**Lattice parameter b of As2Se3 (single layer) versus share of Se replaced by S: search for a target value**

The aim is to find the share of Se replaced by S at which the lattice parameter b of As2Se3 (single layer) reaches 11.8370 Å, within 0.0300 Å. Calculations with PET-OMAD-S+D3(BJ) in UPET are used. Runs can be made at 0, 33.3, 50, 83.3 and 100 % and at no other settings.

At 83.3 %, the first run yields 11.5437 Å. The result falls short of the target, but one run cannot show the direction. A second run, at 33.3 %, yields 11.8349 Å. The result meets the target of 11.8370 Å within tolerance, so the search stops here, after two runs.